PET-OMat-S calculations in UPET, one candidate at a time, are used to find which of 16 crystals that contain magnesium has a transverse speed of sound of 2.691 km/s to within 0.100 km/s. The candidates and their mean nearest-neighbour distances, as found in earlier calculations, are as follows.

| candidate | mean nearest-neighbour distance (Å) |
|---|---|
| MgZn4S5 (R3m) | 2.37 |
| Mg3BeO4 (I-42m) | 1.81 |
| MgSiAsP (I2_12_12_1) | 2.37 |
| Mg2WGeO6 (R3) | 2.01 |
| MgH2 (rutile) | 1.94 |
| Mg2ZnCdS4 (P3m1) | 2.44 |
| Mg5Te4S (R3m) | 2.71 |
| Mg2Si2AsP3 (C2) | 2.35 |
| MgAg3 (Cu3Au type) | 2.94 |
| Mg2TeS (R3m) | 2.56 |
| MgCuS2 (P-4m2) | 2.33 |
| MgCo4S6 (R-3) | 2.29 |
| MgHg4Se5 (I-4m2) | 2.68 |
| MgGeAs2 (Pna2_1) | 2.50 |
| MgAs3P (Pc) | 2.43 |
| MgVAs2 (P6_3/mmc) | 2.59 |

Earlier results for crystals that contain magnesium show that those with a larger mean nearest-neighbour distance mostly have a lower transverse speed of sound. This guides the choice of the next candidate.

1. The first candidate is Mg2WGeO6. Its transverse speed of sound comes out as 2.989 km/s.
2. Too high. MgCo4S6, whose mean nearest-neighbour distance is 2.29 Å, is larger in mean nearest-neighbour distance and gives 3.457 km/s.
3. MgCo4S6 does not follow the trend in mean nearest-neighbour distance and moves away from the target. Proceeding with the remaining candidates. To bring the value down, Mg2TeS is chosen for its larger mean nearest-neighbour distance (2.56 Å). Result: 2.110 km/s.
4. Linear estimate: target near mean nearest-neighbour distance 2.44 Å. Mg2ZnCdS4, at 2.44 Å, is closest among those left and gives 2.546 km/s.
5. Too low. MgZn4S5, whose mean nearest-neighbour distance is 2.37 Å, is smaller in mean nearest-neighbour distance and gives 2.914 km/s.
6. A straight line through the last two results puts the target at a mean nearest-neighbour distance of about 2.41 Å. Nearest remaining: MgAs3P (2.43 Å), which gives 2.599 km/s.

That is within the tolerance around the target of 2.691 km/s, so this crystal is the answer. The search took six runs.